## Finding the right biaxial strain in its plane for a chosen electron affinity in BN (single layer)

The task is to find the biaxial strain in its plane at which BN (single layer) has an electron affinity of 1.423 eV, within 0.010 eV, using PBEsol calculations in VASP. The search is confined to 0, +0.75, +1.5 and +2.25 %, as these are the only settings at which runs can be made.

A first calculation is made at 0 %. It returns 1.258 eV. A shortfall at the very edge of the range tells us where not to look. The search therefore continues on the one remaining side with +0.75 %, which returns 1.344 eV.

Going by a straight line through the last two runs, the target should be near +1.44 %. The nearest setting, +1.5 %, produces 1.428 eV. With that, the target of 1.423 eV is met within the tolerance after three runs.